The aim is to find the biaxial strain in its plane at which the maximum atomic spin moment of Hf2VSe6 (single layer) comes to 1.027 μB, within 0.006 μB. Calculations with PBEsol in GPAW 26.7.0 are used for this. Calculations are possible at -2.4, -1.2, 0 and +2.4 % and at no other settings.

The first run, at 0 %, gives 1.112 μB. The result exceeds the target. To find which way to go, a further run is made at -1.2 %, which gives 1.095 μB.

The direction was correct but the distance insufficient, so -2.4 % is tried next. It yields 1.031 μB. Since this is within the tolerance, the search is closed, having taken three runs in total.